Here is how I looked for the strain along [010] under uniaxial stress that brings the uniaxial stress of MoB (Cmcm) to -7.5 GPa, within 0.7 GPa. All runs used PBEsol in GPAW. The setup allows runs at -1.6, -0.8, +0.8 and +1.6 %, but not at any other setting.

I started at +1.6 %, which gave 6.3 GPa.

With the current value too high, and given that more stretching needs more tensile stress, the sensible next step was +0.8 %. It produced 3.3 GPa.

A linear estimate from the last two runs gives about -2.08 %. Running at -1.6 %, the nearest setting available, gave -7.1 GPa.

This lands close enough to the target of -7.5 GPa, and the search ended after three runs.